## Screening crystals that contain strontium to match a target minimum direct gap

In this example we had 12 crystals that contain strontium and wanted to find one with a minimum direct gap of 0.79 eV, within 0.10 eV. We calculated the minimum direct gap with PBEsol in VASP 6.6.1, one candidate at a time.

Before starting, we collected the volume per atom of every candidate from earlier calculations, as shown in the following table.

| candidate | volume per atom (Å³) |
|---|---|
| Sr2ZrHfO6 (C2/m) | 13.6 |
| SrHf2PbO6 (I-42m) | 13.5 |
| Sr2TiO4 (I4/mmm) | 13.4 |
| SrLiHfBiO6 (F-43m) | 13.8 |
| BaSrCdO3 (Imm2) | 17.5 |
| BaSr2Hf3O9 (P-3m1) | 13.9 |
| SrHfO3 (R-3c) | 13.5 |
| Sr2ZrTiO6 (I4/m) | 12.8 |
| SrH2 (fluorite) | 16.2 |
| NaSr2AsI2 (P-6m2) | 34.7 |
| Sr3PCl3 (Pm-3m) | 30.2 |
| Sr2SeSO2 (R3m) | 21.3 |

Our choice was guided by earlier results for crystals that contain strontium. In those, a larger volume per atom had mostly come with a smaller minimum direct gap.

Our first calculation was for Sr3PCl3, which gave 1.47 eV. Too high. We moved to a crystal with a larger volume per atom and chose NaSr2AsI2, at 34.7 Å³. Its result was 0.84 eV. That was close enough, and we had found the crystal we were after.